The question was what share of Se replaced by S brings the electron affinity of PbSe (single layer) to 2.871 eV, give or take 0.020 eV. I searched for the answer with PBEsol in VASP. Runs are possible only at 0, 25, 50 and 100 %.

I began with 25 %, which gave 3.194 eV.

The value was above the target. Since a single run doesn't show the direction, I made a second one at 100 %, which gave 2.858 eV.

This is close enough to 2.871 eV, and the search ended with that run.